The exercise asked at which biaxial strain in the (001) plane the in-plane stress of Ti3Zn (Pmm2) reached 1.139 GPa, within 0.200 GPa. Calculations with PET-OMat-S in UPET were used to answer it. Runs could be carried out only at -1.5, -0.75, +0.75 and +1.5 %, so the search was restricted to these settings.

The search started with a run at −1.5 %, which gave −1.993 GPa.
The result so far was too low. Since more stretching needs more tensile stress, the next run used +0.75 %, which gave 1.091 GPa.
This fell within the tolerance, so the search was complete after two runs.